## Adjusting share of Na replaced by Li in Na (hcp) until the lattice parameter c matches the target

Goal: a lattice parameter c of 4.99 Å for Na (hcp), within 0.05 Å, by tuning the share of Na replaced by Li. Calculations: PBEsol in VASP. For this, I am restricted to runs at 0, 33.3, 83.3 and 100 %.

Run 1 at 0 %: 6.08 Å. My starting point was already at the end of the range, and the result there was too high. That leaves only one direction to go, so the next run was 83.3 %, which gave 5.15 Å. Drawing a straight line through the last two points puts the target near 98 %. At 100 %, the nearest available, the result is 4.98 Å. This is within tolerance, so the search ends after three runs.